Using PBE+D3(BJ) in GPAW 26.7.0, we look through 9 crystals that contain zirconium one by one for an elastic constant C11 of 118 GPa, within 2 GPa. From previous calculations, the formation energy of each candidate is as follows.

| candidate | formation energy (eV/atom) |
|---|---|
| ZrPI (P3m1) | -0.9714 |
| ZrSeS (P-3m1) | -1.5161 |
| ZrAsBr (P3m1) | -1.0167 |
| ZrHfSe4 (P-3m1) | -1.3446 |
| ZrPCl (P3m1) | -1.1884 |
| ZrHfSeS3 (P3m1) | -1.6054 |
| ZrHfSe2S2 (P3m1) | -1.5212 |
| ZrS2 (CdI2 type) | -1.6912 |
| CeZrS2O2 (R3m) | -2.5397 |

Earlier results for crystals that contain zirconium show that those with a higher formation energy mostly have a lower elastic constant C11, which guides the choice.

Starting with ZrPCl, the result is 107 GPa.

The result is too low. Choosing a lower formation energy, we take ZrSeS, whose formation energy is -1.5161 eV/atom, and get 119 GPa.

The result meets the target of 118 GPa, so this is the crystal we wanted.